We want to find the biaxial strain in the (001) plane at which KIn2SbC (P4mm) has a volume per atom of 28.106 Å³, give or take 0.040 Å³. To find it, we run r2SCAN calculations in VASP. The available settings are limited to -1.5, 0, +1.5 and +3 %.

Starting at 0 %, the result is 28.244 Å³. Our current value is too high, and stretching a crystal usually gives it more volume. The search therefore moves to −1.5 %, which gives 28.112 Å³. This is close enough to the target, and no further runs are needed.